This search looked for the biaxial strain in the (001) plane that gave SiO2 (C2) a minimum direct gap of 7.33 eV, within 0.01 eV. The minimum direct gap was calculated with HSE06@PBE, using GPAW. Before these calculations, all structures had been relaxed with PBE. Runs were possible only at the settings 0, +1, +2 and +3 %, so the calculations were limited to these values.

The first setting tried was 0 %, and the result was 7.47 eV. Since the first run had been at the end of the available settings and its value was too high, the remaining candidates all lay on one side. Running +1 % next gave 7.44 eV. The last step had not gone far enough, although the direction was correct. The next run, at +2 %, gave 7.39 eV. A straight line through the last two runs reached the target at about +3.2 %. The nearest available setting was +3 %, which gave 7.32 eV. As this was close enough to 7.33 eV, the search was finished.